Looking for the right density among crystals that contain nitrogen

Among 10 crystals that contain nitrogen, the aim is one with a density of 6.214 g/cm³, give or take 0.100 g/cm³. The density is calculated with PET-OMAD-S in UPET 0.3.1 for one candidate after another. The table below lists the mean atomic mass of each candidate, known beforehand.

\begin{tabular}{lr}
\hline
candidate & mean atomic mass (u) \\
\hline
Ga5As2P2N (R3m) & 57.4 \\
SiGe2SnN4 (I-4) & 43.5 \\
Si3N4 (P31c) & 20.0 \\
Nb2N (P-31m) & 66.6 \\
Zr2SN (P4/mmm) & 57.1 \\
Ga3As2N (P3m1) & 62.2 \\
AlIn2SbN2 (P3m1) & 67.7 \\
Y2AlBN4 (Cm) & 34.0 \\
ZrTi3N4 (Pm-3m) & 36.4 \\
Al4AsPN2 (I-42m) & 30.2 \\
\hline
\end{tabular}

For crystals that contain nitrogen, earlier calculations suggest that the density is mostly higher when the mean atomic mass is higher. The choice of candidates follows that trend.

A calculation for Ga5As2P2N opens the search and yields 4.953 g/cm³. Below the target, then. Next in line is AlIn2SbN2, chosen for its higher mean atomic mass of 67.7 u, and it gives 6.166 g/cm³. That matches the target of 6.214 g/cm³, so this crystal is the one sought.